### Matching a wanted effective electron mass within crystals that contain indium

Among 9 crystals that contain indium, we are looking for an effective electron mass of 0.251 mₑ, within 0.006 mₑ, calculating one candidate after another with r2SCAN in the unnamed code. Here is the minimum direct gap of every candidate, as found in earlier calculations.

```
candidate   structure  minimum direct gap (eV)
AlGaInN3           Cm                      1.7
Zn4AlInO7    P6_3/mmc                      1.8
AlGa2InO6       P-3m1                      2.9
AlGaIn2N4          Cm                      1.1
AlIn4Sb5          R3m                      0.3
V2In4O7         P-3m1                      0.6
Al2GaInN4       P-6m2                      2.1
ScGa2InS6       P-3m1                      0.4
Sc2GaIn2N5         Cm                      2.4
```

Earlier results for crystals that contain indium show that those with a larger minimum direct gap mostly have a larger effective electron mass. We use this to guide the choice. The first candidate is AlGaIn2N4, and it gives 0.141 mₑ. The value is too low, so we went for AlGaInN3, which has a larger minimum direct gap of 1.7 eV. It gives 0.183 mₑ. A straight line through the last two results puts the target at a minimum direct gap of about 2.7 eV. Of the candidates left, AlGa2InO6 comes closest, with 2.9 eV, and it gives 0.275 mₑ. The straight line through the last two results reaches the target at a minimum direct gap of about 2.6 eV, so Sc2GaIn2N5, with 2.4 eV, is next. It comes out at 0.219 mₑ. Here is where things stand: no remaining candidate has a minimum direct gap between 2.4 eV and 2.9 eV, which is the window the results and the search rule point to. The nearest value we found was 0.275 mₑ, for AlGa2InO6. That closes the search.